The task: find the pressure at which GaTlBi2 (P4/mmm) has a lattice parameter a of 4.714 Å, give or take 0.003 Å. Each trial is a PET-MAD-S 1.6 calculation run in UPET. Only the settings 0, 1.5, 3 and 6 GPa are open to us, so we work with these.

We start at 0 GPa. The result is 4.753 Å.

So far the result is too high. Here it helps that pressure usually shortens the lattice parameters. Following that, we move to 3 GPa, which gives 4.713 Å.

That is within the tolerance of the target, so no further runs are needed.

An interpolation between the runs shows that exactly 4.714 Å would come at about 2.92 GPa.